### Search over share of Cd replaced by Co for a target Debye temperature in CdO (rock salt)

Using PBEsol in VASP, we searched for the share of Cd replaced by Co that brings the Debye temperature of CdO (rock salt) to 345 K, with a tolerance of 1 K. Only the settings 0, 25, 50 and 75 % were available for runs, and no values between them have been computed.

A first run at 75 % yielded 250 K. After the first run, made at an extreme of the range, came out too low, the direction of the search was fixed, and the following run at 50 % produced 340 K. The last step went in the right direction but not far enough, so we continued further to 0 %, which gave 348 K. From a linear estimate based on the last two runs we expected the target at about 19 %, so we ran at 25 %, the closest setting available, and obtained 345 K. That is close enough to the target of 345 K, and no further runs were needed.